# A search of crystals that contain zirconium for a given formation energy

Task: find which of 10 crystals that contain zirconium has a formation energy of -2.536 eV/atom, within 0.100 eV/atom. Formation energy is calculated one candidate at a time with SevenNet-0 in SevenNet 0.13.0.

Known mean atomic mass for all candidates is listed below.

| candidate | mean atomic mass (u) |
|---|---|
| ZrHfAsC (P4/mmm) | 89.16 |
| Zr6TiTe2 (P-62m) | 94.49 |
| ZrHfSn2O8 (I-4) | 52.93 |
| ZrHf2SiO8 (R3m) | 50.36 |
| ZrHfO4 (P4/mmm) | 55.62 |
| ZrTiO4 (I-4m2) | 33.85 |
| Zr3NbGe2C2 (Cmm2) | 66.98 |
| BaZrHfPbO6 (P4mm) | 71.02 |
| BaZr2PbO6 (Pmm2) | 62.30 |
| Zr2GaC (P6_3/mmc) | 66.05 |

Earlier results for crystals that contain zirconium show that those with a higher mean atomic mass mostly have a higher formation energy. This guides the choice of the next candidate. Zr3NbGe2C2 is calculated first and gives -0.185 eV/atom. The value is too high. ZrHf2SiO8, whose mean atomic mass is lower at 50.36 u, gives -2.969 eV/atom. A straight line through the last two results puts the target at a mean atomic mass of about 52.94 u. Closest among those left is ZrHfSn2O8 (52.93 u), which gives -2.508 eV/atom. The result lies within the tolerance, so the search stops at this crystal.